In this section I look among 12 crystals of three elements for one whose volume per atom is 10.86 Å³, to within 0.70 Å³. Each candidate was calculated in turn with PBE, using VASP 6.6.1.

The candidates and their known mean atomic masses are as follows.

```
candidate  structure  mean atomic mass (u)
ErFe10Si2       Immm                 60.14
Mn2CuSi2        Pmma                 45.92
Cd5Te3Se2       C2/m                110.28
AlGaO3        I4/mcm                 28.94
NiAuBi2        P-3m1                168.41
Si2As2O       Cmc2_1                 44.40
Pr8MnFe3      P6_3mc                112.48
Ge3SnO8         Pmmm                 38.72
Hf2GeO6         Immm                 58.40
Si4Ge5Sn          Cm                 59.42
Zr2Nb2N3      I4/mmm                 58.61
RbInSe          Cmcm                 93.09
```

Among crystals of three elements, a higher mean atomic mass has mostly gone together with a larger volume per atom in earlier results, and I let this guide my choice. The search starts with Si4Ge5Sn. Its volume per atom is 23.29 Å³. This is too high, so I turned to a crystal with a lower mean atomic mass: Ge3SnO8, whose mean atomic mass is 38.72 u. It gives 10.50 Å³. This crystal is the one sought, and two runs were enough to find it.